The question addressed here is at which share of Ge replaced by Pb the density of SnGeSiC (Cm) reaches 6.81 g/cm³, within 0.08 g/cm³. It is answered by r2SCAN calculations in VASP. Within the present scheme, calculations are possible exclusively at 0, 33.3, 66.7 and 100 %.

The first run, at 0 %, gives 5.25 g/cm³. The search began at an extreme of the available settings. The value obtained there was too low, which leaves only settings on one side. Of these, 66.7 % is taken next and gives 6.20 g/cm³. Since the last step moved towards the target without reaching it, the setting is advanced further, to 100 %, where the value is 6.80 g/cm³. Since this is within the tolerance, the search terminates here, having required three runs.